**Finding the strain along [0001] under uniaxial stress that gives Si11Ge3 (R3m) a chosen transverse strain**

Using VASP 6.6.1 with revTPSS, runs at several values of the strain along [0001] under uniaxial stress are made until the transverse strain of Si11Ge3 (R3m) is within 0.020 % of -0.074 %. Runs are available only at the following settings: -1, -0.5, +0.5 and +1 %.

A first run at -0.5 % yields 0.089 %. At this point the value is too high. We know that a crystal that is stretched in one direction usually shrinks across it. Following that, the next choice is +1 %, and the result is -0.171 %. Drawing a straight line through the last two results puts the target near +0.44 %. The closest setting on offer is +0.5 %, and it gives -0.087 %. This result is close enough to the target of -0.074 %, and the search stops after three runs.

The following table gathers every run described so far, listed in the order they were done.

| strain (%) | transverse strain (%) |
|---|---|
| -0.5 | 0.089 |
| 1 | -0.171 |
| 0.5 | -0.087 |